At which pressure does the c-axis product of resistivity and mean free path of Ag (P6_3/mmc) hit 8.55 ×10⁻¹⁶ Ω m², within 0.01 ×10⁻¹⁶ Ω m²? We find out by running PBEsol calculations in VASP 6.6.1. For this study, runs are limited to 0, 2.5, 5 and 7.5 GPa, with nothing in between.

Our first run is at 0 GPa. It comes out at 8.76 ×10⁻¹⁶ Ω m². Too high at the very first setting, which was already at the edge of the range. So the search can only continue on one side, and 5 GPa is the next stop. It returns 8.55 ×10⁻¹⁶ Ω m². That is inside the tolerance, so the search stops here after two runs.